## A search of crystals that contain magnesium for a specified band gap

The task was to identify which of 10 crystals that contain magnesium has a band gap of 2.7 eV within 0.2 eV. The band gap was computed successively for individual candidates with PBEsol+U in SIESTA 5.4.2. Structural relaxation had been carried out beforehand using PBEsol.

For all candidates, the mean atomic mass is known in advance, as listed below.

```
candidate         structure  mean atomic mass (u)
MgCoF4                 Cmmm                 26.54
MgMnO3                  R-3                 25.45
MgTiS3                  R-3                 33.67
MgCr2O4            I4_1/amd                 27.47
Mg2HfTiO6            P4/mmm                 37.10
MgTiSe3                 R-3                 61.82
Mg2SeSO8               Amm2                 23.97
MgTi2O5                Cmcm                 25.00
KMgF3      cubic perovskite                 24.08
MgO               rock salt                 20.15
```

Among crystals that contain magnesium, a higher mean atomic mass has mostly been found together with a smaller band gap in earlier results, and the selection of candidates was guided accordingly.

1. For MgTiS3, the first candidate, the calculation yields 1.1 eV.
2. With the value below the target, the search moved to Mg2SeSO8, a crystal with a lower mean atomic mass (23.97 u), which gives 3.4 eV.
3. Fitting a straight line to the last two points, the target corresponds to a mean atomic mass near 26.92 u. MgCoF4, at 26.54 u, is the nearest candidate left and yields 2.4 eV.
4. A straight line through the two most recent results meets the target at a mean atomic mass near 25.77 u. The nearest remaining candidate, MgMnO3 with 25.45 u, gives 2.6 eV.

The result lies within the tolerance, and this crystal is therefore the one sought.